Mg2Al3InO8 (Cm): dependence of the minimum direct gap on biaxial strain in the (100) plane

The aim is to find the biaxial strain in the (100) plane at which the minimum direct gap of Mg2Al3InO8 (Cm) equals 3.138 eV to within 0.020 eV. Calculations were performed with PBEsol in Quantum ESPRESSO. Within this data set, the setting takes the values -2.4, -1.6, -0.8 and 0 % only.

The search starts at 0 %, with a result of 3.103 eV. An end setting was used first and its value is too low. Only one side is left to search, and −1.6 % comes next, with 3.262 eV. With the target between the values at −1.6 % and 0 %, the next setting is −0.8 %. The result is 3.182 eV. Between the adjacent settings −0.8 % and 0 % the result passes the target of 3.138 eV, but at neither setting is it within the tolerance. The best available setting is 0 % (3.103 eV). Interpolating linearly gives approximately −0.35 %.